The goal was to identify which of 12 crystals that contain hafnium has a bulk modulus of 45 GPa to within 9 GPa. For this purpose, the bulk modulus was calculated with PET-MAD-S 1.6 in UPET, one candidate after another. The candidates and their volume per atom, taken from earlier calculations, are summarised in the following table.

\begin{tabular}{lrr}
\hline
candidate & structure & volume per atom (Å³) \\
\hline
HfNbVN3 & I4mm & 10.611 \\
HfV3N4 & R-3m & 9.417 \\
ZrHf5AlGaN2 & Cm & 16.609 \\
HfZnN2 & R-3m & 10.990 \\
HfZnF6 & R-3 & 14.351 \\
Hf2TaNbN4 & P-6m2 & 11.012 \\
HfTiPt2S8 & C2/m & 20.685 \\
ZrHf5N6 & P2/m & 11.719 \\
Hf2NbCN2 & Immm & 11.637 \\
HfTi5C3N3 & Cm & 10.244 \\
HfW2MoSi5 & Cm & 14.560 \\
Ba3HfSn2O9 & P-3m1 & 14.258 \\
\hline
\end{tabular}

Since earlier results for crystals that contain hafnium show that a lower bulk modulus is mostly found where the volume per atom is larger, the search was directed accordingly.

We began with HfTi5C3N3, for which the calculation yields 259 GPa. As the value lies above the target, the search continued with HfTiPt2S8, which has a larger volume per atom of 20.685 Å³ and gives 43 GPa. The crystal thus meets the target of 45 GPa within the tolerance and is the one the search was aimed at.